We want to find the biaxial strain in the (0001) plane at which Y2Ge2Te5 (P-3m1) has a volume per atom of 29.94 Å³, allowing 0.10 Å³ either way. Each run is a calculation with rev-vdW-DF2 in Quantum ESPRESSO 7.5. Runs are available at -3, -1.5, 0, +1.5 and +3 % and at no other settings.

Starting at +3 %, the calculation returns 32.04 Å³. The value so far is too high. We know that stretching a crystal usually gives it more volume, so the next setting to try is 0 %. It gives 30.91 Å³. A linear estimate from the last two runs points to about -2.6 %. The nearest setting available is -3 %, and there the result is 29.67 Å³. The target lies between the results at -3 % and 0 %, so we try -1.5 %, which lies between them. It gives 30.31 Å³. None of the available settings gives a result within the tolerance. The target of 29.94 Å³ falls between the results for -3 % and -1.5 %, which are neighbours. The closest is -3 %, with 29.67 Å³. Linear interpolation between the two results suggests the target would be met at about -2.4 %.